Target: a volume per atom of 6.2 Å³, within 0.9 Å³. The candidates are 15 crystals that contain carbon. We run PBE calculations in VASP, one crystal after another. Each candidate comes with a known mean atomic mass, shown here.

| candidate | structure | mean atomic mass (u) |
|---|---|---|
| WSi4C | F-43m | 51.4 |
| ZrC4 | I4/m | 27.9 |
| PtC | wurtzite | 103.5 |
| Si4C3 | Im-3m | 21.2 |
| Si4Sn15C | P1 | 95.3 |
| Si4C | F-43m | 24.9 |
| B3C2 | Pm-3m | 11.3 |
| V2AlC | P-3m1 | 35.2 |
| Cr3PtC | Pm-3m | 72.6 |
| MgC2 | CdI2 type | 16.1 |
| Nb3C2 | P6mm | 60.5 |
| Rb2AuPtC6N6 | Fm-3m | 44.9 |
| Ba2C | antifluorite | 95.6 |
| MoSb2C3 | P6/mmm | 62.6 |
| BC7 | P-43m | 11.9 |

We pick candidates using earlier results for crystals that contain carbon. In that group, mean atomic masses and volumes per atom mostly rise together.

1. The first candidate is WSi4C. Its volume per atom comes out as 13.0 Å³.
2. Too high. We move to a lower mean atomic mass and try Si4C3 (21.2 u). The result is 10.5 Å³.
3. The result is above the target. The next candidate should have a lower mean atomic mass. We take B3C2, whose mean atomic mass is 11.3 u, and get 7.0 Å³.

The result is close enough to the target. So this crystal is the one we wanted.